Finding the right biaxial strain in the (0001) plane for a target density in VInP2I2 (P-6m2)

At which biaxial strain in the (0001) plane does the density of VInP2I2 (P-6m2) come to 5.21 g/cm³, within 0.01 g/cm³? I tried to answer this with PBE+D3(BJ) calculations in VASP 6.6.1. I could only run the calculations at -0.5, 0, +0.5 and +1 %, so the answer has to come from those settings.

The first calculation, at 0 %, comes out at 5.30 g/cm³. So far the value was too high. It is well established that stretching a crystal usually lowers its density, so the next setting to try was +1 %, and it gave 5.21 g/cm³. This falls within the tolerance, and I stopped there.